### Adjusting strain along [0001] under uniaxial stress to reach a chosen band gap in NaN3 (R-3m)

Calculations with HSE06@PBE in GPAW 26.7.0 were used to find the strain along [0001] under uniaxial stress that brought the band gap of NaN3 (R-3m) to 5.168 eV, within 0.006 eV. The calculations started from structures already relaxed with r2SCAN. The runs were limited to 0, +1, +2 and +3 %. No other settings were possible.

The first run, at 0 %, gave 5.288 eV. The first run had used a setting at one end of the range, and its result was too high. Only settings on one side were left, so +1 % came next. It gave 5.246 eV. From a straight line through the last two points, the target lay at about +2.9 %. At +3 %, the nearest available setting, the result was 5.165 eV. That met the target within the tolerance. The search was closed after three runs.